The question is which of 13 crystals of four elements has a Debye temperature of 139 K, within 20 K. To answer it, the Debye temperature is calculated with PBE in the unnamed plane-wave code, one candidate after the other.

The mean nearest-neighbour distance of each candidate is known from earlier calculations and is listed below.

| candidate | structure | mean nearest-neighbour distance (Å) |
|---|---|---|
| SrCaTi2O6 | Pmm2 | 2.01 |
| CdPb2Te2Se | P-3m1 | 3.09 |
| Sc3Zn2GaO8 | R-3m | 2.04 |
| BaZrAg2Te4 | Cmm2 | 2.85 |
| ZnHg2TeS2 | Imm2 | 2.49 |
| K2RuMoO6 | P4/mmm | 2.10 |
| ScGaAu2O4 | P-3m1 | 2.07 |
| AlBPN | P3m1 | 1.78 |
| SrZr2PbO6 | Pmm2 | 2.16 |
| Si6Ge2SnC3 | Cm | 2.07 |
| Al6CoNi3Ru2 | Cmmm | 2.50 |
| Zn3CdSeS3 | Cm | 2.39 |
| SiGe3Sn2N8 | R-3m | 1.99 |

Among crystals of four elements, a larger mean nearest-neighbour distance mostly goes with a lower Debye temperature, according to earlier results. The search uses this to choose the next candidate.

The first candidate is ZnHg2TeS2, and its Debye temperature comes out as 183 K. This is too high, so a crystal with a larger mean nearest-neighbour distance is tried next: BaZrAg2Te4, whose mean nearest-neighbour distance is 2.85 Å. It gives 127 K. This crystal meets the target within the tolerance, which ends the search after two runs.